### A target volume per atom among crystals that contain molybdenum

Among 10 crystals that contain molybdenum, the aim is to find one whose volume per atom equals 16.97 Å³ to within 0.30 Å³. Candidates are calculated one after another with PET-OMAD-S in UPET 0.3.1. The following table gives the known mean atomic mass of every candidate.

```
candidate   structure  mean atomic mass (u)
Li2MoGeO6         R-3                    28
TiMoSi2         P-6m2                    50
W2MoSi4Ge2         C2                    80
V2MoB6           R-3m                    29
TaNbWMoAs8         Cm                    96
MoN            P6_3mc                    55
Li6MoSiO8          Pm                    18
MoSn2          P6_222                   111
NbVMo2          F-43m                    84
TaMoSi2Ge2       Amm2                    80
```

Within crystals that contain molybdenum, earlier results link a higher mean atomic mass to a larger volume per atom in most cases. The candidates are chosen accordingly.

For MoN, the first candidate, the calculation gives 9.82 Å³. Too low a value calls for a higher mean atomic mass, so TaNbWMoAs8 (96 u) follows. It gives 17.18 Å³. This is the crystal that was looked for, and the search ends.